**Si3Ge3N8 (R3): finding the biaxial strain in the (10-10) plane that gives the wanted band gap**

The question here is which biaxial strain in the (10-10) plane gives Si3Ge3N8 (R3) a band gap of 3.202 eV, within 0.008 eV. I calculated it with PBEsol in GPAW 26.7.0. Runs are possible at -2.4, -1.6, -0.8 and 0 % and at no other settings.

First run: 0 %, result 3.068 eV. The next run uses -0.8 % and gives 3.145 eV. I chose it because the first run, made at the extreme setting, gave a result that was too low, so only settings on one side were left. From a linear estimate over the last two runs, the target should be near -1.39 %. The nearest setting I can use is -1.6 %: 3.198 eV. That is close enough to 3.202 eV, so I ended the search here.